To find where the mean nearest-neighbour distance of SnO2 (rutile) comes to 2.0750 Å, within 0.0020 Å, we vary the biaxial strain in the (110) plane and calculate each setting with SevenNet-0 in SevenNet. We can compute the crystal only at -2, -1, 0, +1 and +2 %.

We start at 0 % and obtain 2.0917 Å. So far the result is too high, and physics points the way: stretching a crystal usually moves its atoms apart. The search therefore tries -2 % and obtains 2.0586 Å.

A straight line through the last two runs reaches the target at about -1.0 %. The nearest available setting is -1 %, and it gives 2.0752 Å. That is within the tolerance, so the search stops here.